Band gap across crystals of space group Pm: locating a target value

Which of 9 crystals of space group Pm reaches a band gap of 4.32 eV, to within 0.20 eV? Candidates are calculated in turn with LDA in GPAW 26.7.0. Geometries come from a separate, earlier relaxation with PBEsol. Known values of mean atomic mass for the candidates are as follows.

\begin{tabular}{lr}
\hline
candidate & mean atomic mass (u) \\
\hline
GaIn2BP4 & 54.26 \\
GaAl3N4 & 25.84 \\
Na8Tl2Br2ClF7 & 46.05 \\
ZrTi3Si3Ge & 48.96 \\
Zr3HfO8 & 48.35 \\
CuAg5Sb2 & 105.80 \\
IrRu3Si4 & 75.97 \\
Li4Mg2SiGeO8 & 19.07 \\
Zr3HfS8 & 59.05 \\
\hline
\end{tabular}

The choice is guided by earlier results for crystals of space group Pm: in these, a higher mean atomic mass mostly comes with a smaller band gap. ZrTi3Si3Ge comes first and gives 0.00 eV. A value that is too low calls for a lower mean atomic mass, so Li4Mg2SiGeO8, whose mean atomic mass is 19.07 u, is calculated next, giving 4.20 eV. This is the crystal that matches 4.32 eV, found after two runs.